Biaxial strain in the (001) plane and the in-plane stress of Zr3Ta3Ga4 (Amm2)

The biaxial strain in the (001) plane required for Zr3Ta3Ga4 (Amm2) to have an in-plane stress of -4.6 GPa, within a tolerance of 0.4 GPa, is found through a series of PET-OMat-S calculations in UPET. Calculations are available only at the settings -1.6, -0.8, +0.8 and +1.6 %.

The first run, at +0.8 %, gives 2.1 GPa. It is known that more stretching needs more tensile stress. As the result so far is too high, the search moves to -1.6 %, where the value is -4.7 GPa. This is within the tolerance, and the search ends after two runs.